**Choice of strain along [001] under uniaxial stress for a target mean nearest-neighbour distance in ScSnSe2I (I-4m2)**

The question is which strain along [001] under uniaxial stress gives ScSnSe2I (I-4m2) a mean nearest-neighbour distance of 2.815 Å, allowing a deviation of 0.001 Å. I answer it with Quantum ESPRESSO 7.5, at the revPBE level. Only the settings 0, +1, +2 and +3 % are open to calculation.

Beginning with 0 %, I get 2.810 Å. I next try +1 %, because the current value is too low and stretching a crystal usually moves its atoms apart. The run gives 2.816 Å. This meets the target of 2.815 Å within the tolerance, so no further run is needed. If I interpolate between the runs, exactly 2.815 Å falls at roughly +0.83 %.